For Pt (fcc), the thickness of a film with (111) faces giving a density of states near the Fermi level of 2.19 states/eV per atom, within 0.02 states/eV per atom, was sought. The runs used PBE in PySCF. The geometries used here came from an earlier relaxation with PBEsol. Runs were available for 6.8, 11.4, 15.9 and 20.5 Å, and only for these.

Starting at 20.5 Å, the calculation returned 1.85 states/eV per atom. The first run used a setting at one end of the range and gave a value that was too low. The search therefore moved to the only side left and tried 15.9 Å, which gave 1.87 states/eV per atom. The direction was right but the target was not yet reached, so a run at 11.4 Å followed, giving 1.99 states/eV per atom. Since the last step had not gone far enough, the search continued to 6.8 Å. The result was 2.19 states/eV per atom. Since this met the target within the tolerance, the search was complete after four runs.